For BaTiO3 (P4mm), the biaxial strain in the (001) plane is varied until the band gap lies within 0.006 eV of 2.040 eV. The band gap at each setting is calculated with TPSS in Quantum ESPRESSO. Lattice parameters and atomic positions were fixed at the values from a PBEsol relaxation. Runs are available only at -2, -1, 0, +1 and +2 %.

The first run, at −1 %, gives 2.100 eV. Above target. A second point at 0 % is needed to see the direction and gives 2.071 eV. A linear estimate from the last two runs puts the target near +1.1 %. The closest setting available is +1 %, and it yields 2.042 eV. The result matches the target of 2.040 eV within the tolerance, so the search stops after three runs.